The question: at which biaxial strain in the (001) plane does the maximum atomic spin moment of ZrTi3CrN5 (I4mm) reach 1.978 μB, within 0.007 μB? Calculations with PBEsol in the unnamed plane-wave code answer it. Only the settings -2.4, -1.6, -0.8 and 0 % are open to us.

The first run, at 0 %, gives 1.992 μB. The first run used an extreme setting. Its value is too high. Only settings on one side remain. The next run uses -1.6 %. It gives 1.918 μB. The target lies between the results at -1.6 % and 0 %. So the next run is at -0.8 %, between the two. It gives 1.956 μB. -0.8 % and 0 % are neighbouring settings. The target of 1.978 μB lies between their results. Neither result is within the tolerance. The closest run is 0 %, at 1.992 μB. A straight line between the two results reaches the target at about -0.31 %.